**Mean nearest-neighbour distance of MgSnO2 (Imma) as a function of strain along [010] under uniaxial stress**

The question is at which strain along [010] under uniaxial stress the mean nearest-neighbour distance of MgSnO2 (Imma) comes to 2.0446 Å to within 0.0010 Å. It is answered by calculations with PBE+D3(BJ) in the unnamed code. No setting other than -3.6, -2.4, -1.2 and 0 % can be used in the runs.

First setting: 0 %. Result: 2.0581 Å.

The current result is too high. It is known that stretching a crystal usually moves its atoms apart, so the search moves to -2.4 %, where the value is 2.0441 Å.

This meets the target of 2.0446 Å within the tolerance, and the search stops here.